Calculations at the PBEsol level with VASP were used to find the biaxial strain in the (100) plane for which the volume per atom of BaZr2PbO6 (Cm) equals 14.56 Å³ to within 0.02 Å³. No runs are possible at settings other than -2.25, -1.5, -0.75 and 0 %.

A value of 14.44 Å³ resulted from the initial run at -0.75 %.

The value obtained so far was too low. Since stretching a crystal usually gives it more volume, the search moved to 0 %, which gave 14.57 Å³.

This result agrees with the target within the tolerance, so that no further runs were required.